## Finding the biaxial strain in the (0001) plane at which ScAlBi2O6 (R3) reaches a given band gap

In this exercise we look for the biaxial strain in the (0001) plane at which ScAlBi2O6 (R3) has a band gap of 2.87 eV, within 0.01 eV. The calculations are done with AM05 in SIESTA. We start from structures that had already been relaxed with PBE. Runs are available only at 0, +1, +2 and +3 %, and no intermediate settings may be used.

We begin at +2 % and obtain 2.84 eV. We are below the target and do not yet know the direction to move in, so we calculate at +1 % as well and get 2.86 eV. The result lies within the tolerance, and the search for 2.87 eV is complete after two runs.